## Tuning the volume per atom of La3NbO7 (Cmcm) by biaxial strain in the (001) plane

The question is which biaxial strain in the (001) plane gives La3NbO7 (Cmcm) a volume per atom of 14.22 Å³, within 0.03 Å³. Runs at several settings with PBEsol in Quantum ESPRESSO answer it. For reference, the available settings are -3.6, -2.4, -1.2 and 0 %, and no others.

The first run, at 0 %, gives 14.65 Å³. The current value is too high. From physics, stretching a crystal usually gives it more volume, so the search steps to -2.4 %. This gives 14.21 Å³. This falls within the tolerance, so the search is complete. Between the runs made, 14.22 Å³ is reached at about -2.35 %, according to an interpolation.